At which biaxial strain in the (100) plane does the density of TiTaSi4 (Amm2) reach 6.498 g/cm³, within 0.010 g/cm³? Calculations with PBEsol in VASP 6.6.1 answer this. Calculations are available only at the following settings: -1.6, -0.8, 0, +0.8 and +1.6 %.

A first calculation at 0 % yields 6.622 g/cm³.

It helps here to recall that stretching a crystal usually lowers its density. The value obtained so far is too high, so the next run uses +1.6 %, on the side this indicates, and yields 6.495 g/cm³. This is close enough to the target, and no further run is needed.